The task is to find the pressure at which the lattice parameter c of NiRu3 (Pmmm) reaches 5.168 Å, within 0.002 Å. PBEsol calculations in VASP provide the answer. The setup permits calculations at 0, 2.5, 5 and 7.5 GPa and at no other settings.

Starting at 0 GPa, the result is 5.182 Å. The current result is too high, and pressure usually shortens the lattice parameters. The search therefore tries 2.5 GPa next and obtains 5.169 Å. That result meets the tolerance, and the search ends after two runs.